What thickness of a film with (001) faces puts the band gap of MgTa2O6 (P4_2/mnm) at 2.61 eV? Within 0.02 eV is good enough. We try settings one by one with PBE in SIESTA. Before these runs, the structures had already been relaxed, using PBEsol. Runs are possible at 4.6, 9.2, 13.8 and 18.4 Å. That's the full list.

Start with 18.4 Å. It comes out at 2.70 eV.

The first run used the extreme setting. Its value came out too high. That leaves one direction. We try 9.2 Å and get 2.61 eV. This one is within the tolerance. So we are finished. It took two runs.